At what biaxial strain in the (100) plane would the volume per atom of BaSn2PbO6 (Amm2) reach 13.16 Å³, within 0.04 Å³? Calculations with r2SCAN in VASP were used to find out. Only a fixed set of settings was available for the simulations: -4.5, -3, -1.5 and 0 %.

At 0 %, the starting point, the result was 13.97 Å³. With the current value too high, the search drew on a basic fact: stretching a crystal usually gives it more volume. Following it, the next run was made at -1.5 % and gave 13.68 Å³.

Fitting a straight line to the last two runs gave an estimate of about -4.2 %. The closest available setting was -4.5 %, and it yielded 13.15 Å³. This matched 13.16 Å³ closely enough, and the search was complete.